Question: which of 11 crystals of space group P4/nmm that contain nitrogen has an elastic constant C33 of 191 GPa, within 10 GPa? The elastic constant C33 is calculated with PBE in VASP 6.6.1, one candidate at a time. Earlier calculations give the following values of the volume per atom for the candidates.

| candidate | volume per atom (Å³) |
|---|---|
| HfTiN2 | 10.78 |
| InAlN2 | 10.99 |
| TaNbN | 13.25 |
| SrGeN2 | 14.40 |
| YInN2 | 13.96 |
| YScN2 | 13.25 |
| BaZnNF | 16.46 |
| ScInN2 | 12.31 |
| TaVN | 11.72 |
| SrTiN2 | 14.74 |
| TaRuN | 12.16 |

In earlier results for crystals of space group P4/nmm that contain nitrogen, volume per atom and elastic constant C33 mostly move in opposite directions, with a larger volume per atom corresponding to a lower elastic constant C33. Candidates are chosen accordingly.

First, YScN2 is calculated, giving 335 GPa. The result is too high. SrTiN2, with a larger volume per atom of 14.74 Å³, follows and gives 179 GPa. A straight line through the last two results puts the target at a volume per atom of about 14.63 Å³. Of the remaining candidates, SrGeN2 comes nearest (14.40 Å³). It gives 186 GPa. With a deviation from 191 GPa inside the tolerance, this crystal is the one sought.